# Using the strain along [11-20] under uniaxial stress to reach a given band gap for RbAlSiO4 (P6_3)

For RbAlSiO4 (P6_3), which strain along [11-20] under uniaxial stress gives a band gap of 8.54 eV, to within 0.01 eV? Calculations with GLLB-SC, run in GPAW, will tell us. The crystal structures had been relaxed with PBE before these calculations were carried out. Calculations can only be run at the following settings: -3, -1.5, 0, +1.5 and +3 %.

The first run, at 0 %, gives 8.49 eV. This is too low. With only one run it is not clear which way to go, so a second run is made at −1.5 %. It gives 8.55 eV. The target of 8.54 eV is met within the tolerance, and the search ends here.